Calculations with r2SCAN in the unnamed plane-wave code determine the biaxial strain in the (010) plane that brings the band gap of NbPb2BiO6 (Amm2) to 2.17 eV within 0.01 eV. Only the settings -3, -2, -1 and 0 % are available for runs.

At 0 % the value is 2.02 eV.

-1 % is tried next, as the first run, made at the outermost setting, came out too low and left settings on one side only. Result: 2.07 eV.

A straight line through the last two results points to about -3.0 %. The nearest setting, -3 %, gives 2.17 eV.

That matches 2.17 eV within tolerance, and the search stops here, after three runs.